We calculate the electron affinity of 10 films that contain zinc one by one with PBEsol in GPAW until one reaches 3.909 eV within 0.040 eV. Earlier calculations give the band gap of each candidate, as the following table lists.

```
candidate         crystal structure                     film  band gap (eV)
Zn3HgS4(010)                     Cm                    9.6 Å          1.822
Mg4ZnO5(100)                      –  13 Å, Mg at the surface          0.239
MgZnSe2(10-10)               P6_3mc                    7.1 Å          1.579
Zn3Se2O(10-10)                    –   10 Å, O at the surface          0.965
MgZn3S4(11-20)                 P3m1                    9.6 Å          2.711
Zn2TeS(11-20)                   R3m                    4.0 Å          2.644
Zn2CdTe3(100)                 I-4m2                    8.8 Å          1.615
MgZn2HgS4(11-20)               P3m1                    5.9 Å          2.218
MgZn2CdO4(11-20)               P3m1                    5.0 Å          1.615
CaZnF4(010)                    Cmmm                   14.1 Å          4.288
```

Earlier results establish a rule that holds for films that contain zinc: as the band gap rises, the electron affinity mostly falls. This rule steers the search. We begin with Zn3HgS4(010), which gives 4.109 eV. We continue with MgZn2HgS4(11-20), whose band gap is larger at 2.218 eV, because the last result is too high. This yields 3.891 eV. The result matches the target within the tolerance, which identifies this crystal as the one sought.